Among 11 crystals that contain gallium, we look for a formation energy of -0.5383 eV/atom, within 0.0600 eV/atom. One candidate at a time, PBE calculations in SIESTA 5.4.2 give the formation energy.

The following table gives the volume per atom of the candidates, taken from earlier calculations.

```json
[
  {"candidate": "GaB3As4", "structure": "P-43m", "volume per atom (Å³)": 16.60},
  {"candidate": "Ga2Ge2O7", "structure": "Fd-3m", "volume per atom (Å³)": 10.19},
  {"candidate": "Al2Ga2SiO8", "structure": "C2/m", "volume per atom (Å³)": 10.27},
  {"candidate": "GaBP2", "structure": "P-4m2", "volume per atom (Å³)": 16.17},
  {"candidate": "AlGaCO", "structure": "P3m1", "volume per atom (Å³)": 12.51},
  {"candidate": "Al2Ga5As5P2", "structure": "R3m", "volume per atom (Å³)": 23.33},
  {"candidate": "LuScGaAu", "structure": "F-43m", "volume per atom (Å³)": 20.77},
  {"candidate": "AlGa2In3Sb6", "structure": "P3m1", "volume per atom (Å³)": 33.70},
  {"candidate": "GaIn2Sb3", "structure": "Cc", "volume per atom (Å³)": 34.66},
  {"candidate": "Ga2InN3", "structure": "Cm", "volume per atom (Å³)": 13.34},
  {"candidate": "Ga5AsP4", "structure": "Imm2", "volume per atom (Å³)": 21.77}
]
```

For crystals that contain gallium, earlier results link a larger volume per atom to a higher formation energy in most cases, and we pick candidates accordingly.

The first candidate is AlGaCO, and its formation energy comes out as -0.7373 eV/atom.

This is too low, so we move to a crystal with a larger volume per atom: GaBP2, with 16.17 Å³. It gives -0.2271 eV/atom.

A straight line through the last two results puts the target at a volume per atom of about 13.94 Å³. Of the crystals left, Ga2InN3 comes nearest, with 13.34 Å³. It gives -0.3428 eV/atom.

After three runs, no remaining candidate has a volume per atom between 12.51 Å³ and 13.34 Å³, which is where the results and the search rule put the wanted crystal. The closest result comes from Ga2InN3, with -0.3428 eV/atom.